The aim is to determine at which share of Y replaced by Al the lattice parameter c of YScN2 (C2) reaches 5.3788 Å, within 0.0200 Å. This is addressed with calculations at the PET-OMat-S+D3(BJ) level in UPET. Calculations are available only at 0, 33.3, 66.7 and 100 %.

At 33.3 %, the starting point, the calculation gives 5.5469 Å. The value is higher than the target. To establish which way to proceed, a second calculation is performed at 0 %, which yields 5.7356 Å. A linear estimate from the last two runs places the target at about 63 %. The run is made at 66.7 %, the nearest available setting, and gives 5.3652 Å. This satisfies the tolerance. The search therefore ends, having required three runs in total.